Runs at different values of the biaxial strain in the (001) plane were performed with r2SCAN in VASP in order to bring the volume per atom of Ti3Al2Cu2 (I4mm) to 14.2 Å³, within 0.1 Å³. Runs can be carried out at -4.5, -3, -1.5 and 0 % and at no other settings.

A first run at 0 % gives 14.8 Å³. Because stretching a crystal usually gives it more volume, and the current value is too high, the search was moved to -1.5 %. There, 14.6 Å³ was obtained. The last two runs define a straight line that meets the target near -4.5 %. The closest setting that can be used is -4.5 %, which gives 14.2 Å³. This is within the tolerance of the target, 14.2 Å³, and the search was ended after three runs.